## A target density for ZnTe (zinc blende): search over the biaxial strain in the (001) plane

The task is set for ZnTe (zinc blende). At which biaxial strain in the (001) plane does its density come to 5.69 g/cm³, within 0.01 g/cm³? Calculations with PBEsol in VASP 6.6.1 are used to answer this. Only the settings 0, +1, +2 and +3 % are available for runs.

The first run is made at 0 %. It gives 5.74 g/cm³. +2 % is chosen next. The reason is that the current value is too high and stretching a crystal usually lowers its density. The run at +2 % gives 5.64 g/cm³. The last two runs are joined by a straight line. It meets the target at about +1.0 %. At +1 %, the nearest setting, 5.69 g/cm³ is found. The tolerance is met, so no further runs are needed.